One of 13 crystals of space group P6_3/mmc is wanted with a maximum zone-centre phonon frequency without LO shift of 248.47 cm⁻¹, within 20.00 cm⁻¹. Candidates are calculated one at a time with PET-MAD-S 1.6, using UPET 0.3.1. Earlier calculations already provide the volume per atom of each candidate, listed in the table below.

\begin{tabular}{lr}
\hline
candidate & volume per atom (Å³) \\
\hline
TaGe & 21.592 \\
SrIn2P2 & 26.422 \\
CuAu2Sn3 & 21.478 \\
MgCuSb & 20.503 \\
LiBeAs & 15.764 \\
Zr3C2 & 16.040 \\
CaIn2P2 & 24.903 \\
Rb3Sb & 49.655 \\
RbF & 27.098 \\
WMo2N3 & 9.989 \\
Pt2Si3 & 15.944 \\
BaIn2P2 & 28.094 \\
Li2MgSn & 21.599 \\
\hline
\end{tabular}

Past results for crystals of space group P6_3/mmc suggest that a larger volume per atom mostly comes with a lower maximum zone-centre phonon frequency without LO shift. The search leans on that tendency when picking candidates.

The search starts with CaIn2P2, which gives 286.95 cm⁻¹. Since the value is above the target, the search moves to a crystal with a larger volume per atom, namely RbF (27.098 Å³), which gives 187.36 cm⁻¹. The result falls short, which calls for a crystal with a smaller volume per atom. The choice falls on SrIn2P2, at 26.422 Å³, and the calculation gives 283.03 cm⁻¹. After three runs, the search ends without a match. Judging by the results gathered so far and the rule that steered the search, the crystal we are looking for should have its volume per atom somewhere between 26.422 Å³ and 27.098 Å³, yet none of the candidates still untried falls in that window. The nearest result came from SrIn2P2, at 283.03 cm⁻¹.